Which of 12 crystals that contain indium has a band gap of 3.25 eV, within 0.10 eV? Runs with r2SCAN in VASP 6.6.1 test one candidate at a time. Before these calculations, the structures had been relaxed with PBE. The table gives the known mean atomic mass of each candidate.

| candidate | structure | mean atomic mass (u) |
|---|---|---|
| YScInN3 | P-3m1 | 48.45 |
| In3SbAs2 | Imm2 | 102.68 |
| Ga3InSbP3 | Pmm2 | 67.33 |
| InNi2 | P6_3/mmc | 77.40 |
| Al4InAs2P3 | R3m | 46.55 |
| Y2Zn8InAg | Pmmm | 76.96 |
| YAl4Ga2InO12 | R3 | 32.15 |
| CeIn2As2 | P-3m1 | 103.92 |
| AlIn2As3 | P3m1 | 80.23 |
| YSc2Al2InN6 | C2 | 35.97 |
| InCd2SbS4Br2 | Cm | 74.94 |
| CrInO3 | R3c | 42.96 |

Earlier results for crystals that contain indium show a trend. Those with a higher mean atomic mass mostly have a smaller band gap. This guides the choice of candidates.

Run 1 is for Y2Zn8InAg. It gives 0.00 eV.

The result is too low. Next is a crystal with a lower mean atomic mass: YAl4Ga2InO12, with 32.15 u. It gives 3.47 eV.

A straight line through the last two results puts the target at a mean atomic mass of about 34.99 u. Closest among those left is YSc2Al2InN6 (35.97 u), which gives 1.95 eV.

Status after three runs: no crystal found. The wanted mean atomic mass lies between 32.15 u and 35.97 u, according to the data and the search rule. No candidate left to try has a mean atomic mass in this window. The closest result came from YAl4Ga2InO12 (3.47 eV).